Searching crystals that contain titanium for a target Debye temperature

Among 16 crystals that contain titanium, one with a Debye temperature of 394 K, within 20 K, was searched for by calculating candidates one by one with MACE-MPA-0 in MACE 0.3.16. The table below lists the known mean atomic mass of each candidate.

```
candidate	structure	mean atomic mass (u)
Ti6C5	C2/m	31.57
CaTiSeO2	P4/mmm	39.78
CaTiSO2	P3m1	30.40
Ti2Co3Ir3	R-3m	106.15
Ba2TiRuO6	P4/mmm	51.96
TiCoCu2	Pmmm	58.47
TiTaW2	P4/mmm	149.12
LaTiAl2O6	P-3m1	33.67
Ba2TiTaO6	P4/mmm	59.95
TiVCrN3	P3m1	32.14
La2TiPbO6	R-3	62.89
ZrTiPb2O6	Amm2	64.95
Ti2FeRu	P4/mmm	63.16
ZrTi4N5	Immm	35.27
TiVAs	P4/nmm	57.91
ZrTiCrN3	Imm2	38.85
```

For crystals that contain titanium, earlier results indicate that the Debye temperature is mostly lower where the mean atomic mass is higher. This served as a guide in the search.

The first candidate, LaTiAl2O6, gives a Debye temperature of 502 K.

With the value above the target, we turned to Ba2TiRuO6, whose mean atomic mass is higher at 51.96 u, giving 491 K.

Being too high, the value calls for a higher mean atomic mass. For ZrTiPb2O6, with 64.95 u, the result is 253 K.

Assuming a linear relation between the last two points, the target corresponds to a mean atomic mass of roughly 57.25 u. Among the candidates left, TiVAs is closest at 57.91 u, and it yields 381 K.

Since its value matches the target of 394 K within the tolerance, this crystal is the one that was looked for.